This search seeks the biaxial strain in the (11-20) plane at which the density of LuH3O3 (P6_3) equals 6.82 g/cm³ within 0.01 g/cm³, computed with PBEsol in VASP 6.6.1. The accessible settings are restricted to -3, -1.5, 0, +1.5 and +3 %.

At 0 %, the result is 6.70 g/cm³. With the value too low, the next step follows from physics: stretching a crystal usually lowers its density. Hence −3 %, giving 6.82 g/cm³. The result lies within tolerance, so the search stops after two runs.